A sequence of runs with PBEsol in Quantum ESPRESSO is carried out to identify the pressure at which the density of BaTiSO2 (P4/mmm) equals 5.333 g/cm³ within 0.010 g/cm³. The settings considered here are restricted to 0, 2.5, 5 and 7.5 GPa.

An initial run is made at 0 GPa and results in 5.230 g/cm³. It is known that pressure raises the density. With the current value too low, the calculation was therefore repeated at 5 GPa, which yielded 5.431 g/cm³. From a straight line through the two most recent results, the target is expected at about 2.6 GPa. The run is made at 2.5 GPa, the nearest available setting, and gives 5.333 g/cm³. This lies within the tolerance, and the search was concluded after three runs.

The calculations are summarised below in the order of their execution.

```
pressure (GPa)	density (g/cm³)
0	5.230
5	5.431
2.5	5.333
```